Ge2SnTe2Se (P3m1): setting the volume per atom by biaxial strain in the (0001) plane

Goal: find the biaxial strain in the (0001) plane at which Ge2SnTe2Se (P3m1) has a volume per atom of 25.77 Å³ within 0.04 Å³, using PBEsol calculations in GPAW. At settings other than -1.5, -0.75, 0, +0.75 and +1.5 %, no runs can be done.

A first calculation at +1.5 % returns 26.57 Å³. The value so far is too high. Since stretching a crystal usually gives it more volume, the next run moves to +0.75 %, which gives 26.37 Å³. Following a straight line through the last two runs leads to about -1.50 %. At -1.5 %, nearest to that, the result is 25.79 Å³. This falls within the tolerance, so the search for 25.77 Å³ ends with three runs.